At which biaxial strain in the (10-10) plane does the volume per atom of Ga2InAs3 (P3m1) reach 25.060 Å³, to within 0.050 Å³? Calculations with vdW-DF-C09 in SIESTA 5.4.2 answer this. The available settings are -0.8, 0, +0.8 and +1.6 %, and no others.

Starting at 0 %, the value comes out at 25.176 Å³. The value so far is too high. Since stretching a crystal usually gives it more volume, the next setting is −0.8 %, on the side this points to. It gives 24.915 Å³. No setting meets the tolerance. The target of 25.060 Å³ lies between the results for −0.8 % and 0 %, which are neighbouring settings, but neither is close enough. The nearer is 0 %, at 25.176 Å³. A straight line between the two results reaches 25.060 Å³ at about −0.36 %.